Search over 14 crystals of space group P2_1/m for a formation energy of -0.2050 eV/atom within 0.0400 eV/atom. Method: rev-vdW-DF2 in Quantum ESPRESSO, one candidate per run. Known mean nearest-neighbour distances of the candidates, from earlier calculations:

\begin{tabular}{lr}
\hline
candidate & mean nearest-neighbour distance (Å) \\
\hline
HfS2 & 2.560 \\
Sn2SeS & 2.704 \\
GeBiSbTe4 & 2.989 \\
Sn3S2 & 2.708 \\
Ge4TeSe3 & 2.591 \\
Ge4Te2SeS & 2.665 \\
Sn2SeS3 & 2.608 \\
GeSnSe2 & 2.652 \\
Sn2TeSe & 2.862 \\
Ge2TeSe & 2.683 \\
TiMoTeSe3 & 2.583 \\
PbCSNCl & 1.934 \\
GeSnSeS & 2.561 \\
BaCSNCl & 2.006 \\
\hline
\end{tabular}

Earlier results for crystals of space group P2_1/m show that those with a larger mean nearest-neighbour distance mostly have a higher formation energy. This guides the choice.

The first candidate is BaCSNCl, with a formation energy of -1.2572 eV/atom. Too low. Next is Ge2TeSe, whose mean nearest-neighbour distance is larger (2.683 Å). Result: -0.1582 eV/atom. A straight line through the last two results puts the target at a mean nearest-neighbour distance of about 2.654 Å. Nearest among those left is GeSnSe2 (2.652 Å), which gives -0.3515 eV/atom. Too low, hence Ge4Te2SeS, with mean nearest-neighbour distance 2.665 Å, which is larger. It gives -0.1894 eV/atom. The result meets -0.2050 eV/atom within the tolerance, and this crystal is the one looked for.